The aim was to find the strain along [100] under uniaxial stress at which the minimum direct gap of HfSnO4 (Cmmm) reached 2.459 eV, within 0.020 eV. This was done with PBEsol calculations in VASP 6.6.1. Only the settings -2.4, -1.2, 0, +1.2 and +2.4 % were available for the runs.

Starting at 0 %, the first result was 2.291 eV. The value lay below the target, but one run did not indicate the direction of change. A second run at −1.2 % gave 2.368 eV. A linear estimate from the last two runs put the target at about −2.6 %, so the next run was made at the nearest available setting, −2.4 %. It gave 2.446 eV. This met the target within the tolerance, which concluded the search.

Each run described above appears in the table below, ordered by when it was made.

| strain (%) | minimum direct gap (eV) |
|---|---|
| 0 | 2.291 |
| −1.2 | 2.368 |
| −2.4 | 2.446 |